Among 12 crystals that contain palladium, which one has a maximum atomic spin moment of 1.816 μB, to within 0.070 μB? Each candidate is calculated in turn with PW91, using SIESTA 5.4.2. The crystal structures had been relaxed with PBE before these calculations were carried out.

Earlier calculations have already provided the density of states near the Fermi level for all the candidates, which are listed here.

```
candidate,structure,DOS within 0.2 eV of the Fermi level (states/eV per atom)
FeCoNiPd,Pmmm,0.77
CoNi2Pd,P4/mmm,1.15
Ni2Pd2Pt3,R3m,1.66
MnFeNiPd,Pmmm,0.96
FeNiPdPt,Pmmm,0.80
FePd,WC type,1.01
Fe2Ni3Pd2Ru,Pmm2,0.95
Co5Pd3,P-6m2,1.06
FeCoPd2,Pmmm,1.00
MnFePd2,Pmmm,0.80
Fe2CoPd,P4/mmm,0.64
Mn2CoPd,P4/mmm,0.43
```

Earlier results for crystals that contain palladium show that those with a higher density of states near the Fermi level mostly have a smaller maximum atomic spin moment, and we use this to guide the choice.

For Fe2Ni3Pd2Ru, the first candidate, the calculated maximum atomic spin moment is 3.092 μB. The result is above the target, so we move to a crystal with a higher density of states near the Fermi level. We choose CoNi2Pd (1.15 states/eV per atom), which gives 1.845 μB. That matches the target of 1.816 μB within the tolerance, and the search is complete after two runs.